Which strain along [100] under uniaxial stress brings the transverse strain of Ga4SbAsP2 (Amm2) to 0.701 %, within 0.090 %, can be answered with SevenNet-0 calculations in SevenNet, and that is what was done here. The calculations can only be done at -3, -1.5, +1.5 and +3 %, not at values in between.

At +1.5 %, the first result is -0.437 %. Because a crystal that is stretched in one direction usually shrinks across it, a result that is too low points toward -1.5 %. Running that setting gives 0.465 %. The change was in the right direction, though not enough of it, so the next run continues to -3 %. The result is 0.922 %. The search ends without a match. Between -3 % and -1.5 %, two adjacent settings, the result passes through 0.701 %, but neither falls within the tolerance. The nearer of the two is -3 %, giving 0.922 %, and a linear estimate places the target near -2.3 %.

All of the runs mentioned so far are collected below, in the order in which they were made.

| strain (%) | transverse strain (%) |
|---|---|
| 1.5 | -0.437 |
| -1.5 | 0.465 |
| -3 | 0.922 |